## Search among crystals of space group I4/mmm that contain copper for a specified elastic constant C33

A crystal with an elastic constant C33 of 201 GPa, within a tolerance of 6 GPa, is sought among 10 crystals of space group I4/mmm that contain copper. Calculations are performed one crystal at a time, with PBEsol in VASP 6.6.1.

The following values of formation energy were taken from earlier calculations on the candidates.

\begin{tabular}{lr}
\hline
candidate & formation energy (eV/atom) \\
\hline
TiAl4Cu & -0.007 \\
ThAl8Cu4 & -0.289 \\
ScCu2 & -0.248 \\
CuAuSn & -0.130 \\
KCuO & -1.001 \\
TlCu2S2 & -0.286 \\
NiCu2Ru & 0.289 \\
SrCu2Ge2 & -0.407 \\
LiCu2P2 & -0.361 \\
InNi2Cu & -0.099 \\
\hline
\end{tabular}

Among crystals of space group I4/mmm that contain copper, a higher formation energy has mostly been found together with a higher elastic constant C33 in earlier results, and the search is guided accordingly.

ScCu2 was calculated first and yielded 185 GPa.

Being below the target, the result points to a higher formation energy. For InNi2Cu (formation energy -0.099 eV/atom), the calculation gave 200 GPa.

This crystal reproduces 201 GPa within the tolerance and is therefore the one that was looked for.